## Finding the right biaxial strain in the (0001) plane for a target mean nearest-neighbour distance of MgZrGe2O5 (P3m1)

Using r2SCAN+rVV10 in the unnamed plane-wave code, we search for the biaxial strain in the (0001) plane that gives MgZrGe2O5 (P3m1) a mean nearest-neighbour distance of 2.010 Å, within a tolerance of 0.001 Å. In this set of calculations, runs are possible at -0.75, 0, +0.75 and +1.5 % and nowhere in between.

Our first calculation is at 0 %, and it gives 2.018 Å. The current value is too high. From physics, stretching a crystal usually moves its atoms apart, so the search moves on to −0.75 %. The result is 2.010 Å. This lands close enough to 2.010 Å, and we stop.